### Biaxial strain in its plane needed for a chosen band gap in Ge2TeSe (single layer)

The band gap of Ge2TeSe (single layer) should come to 0.68 eV, give or take 0.03 eV. We vary the biaxial strain in its plane and compute the band gap with G0W0@r2SCAN in VASP. The relaxed structures come from PBEsol. The available settings are -1.5, -0.75, 0, +0.75 and +1.5 %. No other settings can be run.

Starting at 0 % yields 0.96 eV. This is too high. One run does not show which way to go, so we try -0.75 %. It gives 0.83 eV. A straight line through the last two points gives about -1.62 %. The nearest available setting is -1.5 %. It yields 0.70 eV. That matches 0.68 eV within the tolerance, and the search is done.